At which pressure does the lattice parameter c of SiGeC (Ima2) reach 11.88 Å, within 0.01 Å? I answer this question with calculations using PBEsol in SIESTA. The available data are limited to the settings 0, 3, 6 and 9 GPa.

A first calculation at 0 GPa yields 11.96 Å. The search has so far produced a value that is too high. As pressure usually shortens the lattice parameters, the setting to try next is 3 GPa. Its result is 11.88 Å. That is close enough to 11.88 Å, and the search is complete.